This search looks for the biaxial strain in the (0001) plane that gives AlGaO3 (R32) a minimum direct gap of 3.84 eV, to within 0.05 eV. Each run is a PBE calculation in VASP. All structures were first relaxed with PBEsol. The values were then calculated on these structures. Calculations are available only at -2, -1, 0, +1 and +2 %.

The first run, at 0 %, gives 4.21 eV. The value is too high. With only one run, the direction is unclear. A run at −1 % gives 4.37 eV.

A straight line through the last two runs reaches the target at about +2.3 %. The nearest available setting is +2 %. It gives 3.74 eV. The target lies between the results at 0 % and +2 %. The next run is at +1 %, between the two. It gives 4.01 eV. The search found no setting within the tolerance. The target of 3.84 eV falls between the results for +1 % and +2 %. No setting lies between these two. The best result is that for +2 %, 3.74 eV. A linear estimate puts the target at about +1.6 %.